From 12 crystals of two elements, find one with a heat capacity at 300 K of 24.97 J/(K·mol of atoms), to within 0.20 J/(K·mol of atoms). Candidates are calculated singly with PBEsol in VASP 6.6.1. For each candidate, earlier calculations provide the mean nearest-neighbour distance:

```
candidate             mean nearest-neighbour distance (Å)
AlP (wurtzite)                                       2.37
IrMo (Pmma)                                          2.70
Li2Se (antifluorite)                                 2.58
SiS2 (P3_221)                                        2.14
LiAl3 (Cu3Au type)                                   2.83
CuRu (P4/mmm)                                        2.53
GeS2 (I-42d)                                         2.23
In2Ru (Fddd)                                         2.78
LiPd (CsCl type)                                     2.55
LaBi (rock salt)                                     3.28
Na3P (P6_3/mmc)                                      2.87
LaH2 (fluorite)                                      2.42
```

Since earlier results for crystals of two elements mostly pair a larger mean nearest-neighbour distance with a higher heat capacity at 300 K, this trend directs the search. The first candidate is Li2Se, with a heat capacity at 300 K of 22.25 J/(K·mol of atoms). The result lies below the target, so LiAl3, whose mean nearest-neighbour distance is larger at 2.83 Å, is tried. It gives 22.98 J/(K·mol of atoms). Too low. Next is Na3P, chosen for its larger mean nearest-neighbour distance of 2.87 Å, and it gives 24.52 J/(K·mol of atoms). To bring the value up, LaBi is taken next, since its mean nearest-neighbour distance is larger (3.28 Å). The result is 24.88 J/(K·mol of atoms). That matches the target of 24.97 J/(K·mol of atoms), and the search stops after four runs.